Which of 8 crystals that contain lithium has a Young's modulus of 41 GPa, within 1 GPa? The Young's modulus is calculated with WC in GPAW, one candidate at a time. The volume per atom of each candidate, taken from earlier calculations, is listed below.

| candidate | structure | volume per atom (Å³) |
|---|---|---|
| LiI | rock salt | 25.96 |
| LiMg | CsCl type | 20.17 |
| LiHg | CsCl type | 17.74 |
| LiSc2Co | Heusler | 16.08 |
| LiPb | CsCl type | 21.87 |
| LiBr | rock salt | 20.04 |
| LiZn | CsCl type | 14.23 |
| Li2IBr | P4/mmm | 23.23 |

For crystals that contain lithium, a larger volume per atom has mostly been found together with a lower Young's modulus in earlier results. The next candidate was selected on this basis.

LiHg is calculated first: 50 GPa.

To bring the value down, LiMg is calculated (volume per atom 20.17 Å³, larger): 41 GPa.

With this result the search ends, since this crystal is the one being looked for.